Finding the thickness of a film with (001) faces that gives VNi2 (Immm) its desired mean nearest-neighbour distance

At which thickness of a film with (001) faces does the mean nearest-neighbour distance of VNi2 (Immm) reach 2.4822 Å, within 0.0009 Å? Calculations with PBEsol in GPAW are used to answer this question. Calculations are available only at the following settings: 7.5, 11.3, 15 and 18.8 Å.

The first run, at 7.5 Å, gives 2.4640 Å. The search began at the very edge of the available settings, and that first result fell short. The next step was therefore 15 Å, and it produced 2.4787 Å. The step helped but fell short, so the setting is pushed on to 18.8 Å, giving 2.4817 Å. With this result inside the tolerance, the search is complete after three runs.